Target: a volume per atom of 8.13 Å³ ± 0.20 Å³ for BN (zinc blende). Parameter varied: share of B replaced by Al. Method: PBEsol, Quantum ESPRESSO 7.5. Calculations can be carried out at the following settings only: 0, 25, 50, 75 and 100 %.

Run 1, at 25 %, gives 6.97 Å³. The value falls short of the target, and one run does not show which way to go, so 0 % is tried next. It gives 5.87 Å³. On a linear estimate the target lies at about 51 %. Of the settings available, 50 % is nearest. It gives 8.07 Å³. The value is within the tolerance, which ends the search after three runs.